**Volume per atom of ZrTi2Zn2Sn2 (Fmmm) versus biaxial strain in the (010) plane: search for a target value**

The aim is to find the biaxial strain in the (010) plane at which the volume per atom of ZrTi2Zn2Sn2 (Fmmm) reaches 17.777 Å³, within 0.060 Å³. Calculations with PET-OMAD-S in UPET are used. Only the settings -3, -2, -1 and 0 % are accessible to the calculations.

The first run, at -2 %, gives 17.375 Å³. The current value is too low, and stretching a crystal usually gives it more volume. The search therefore moves to 0 %, which yields 17.923 Å³. A straight line through the two latest results meets the target near -0.5 %, so -1 % is run next. It gives 17.645 Å³. None of the available settings meets the target. The results for -1 % and 0 %, which are neighbours, enclose 17.777 Å³ but both lie outside the tolerance. Of the two, -1 % is closer, with 17.645 Å³. Linear interpolation gives an estimate of about -0.5 %.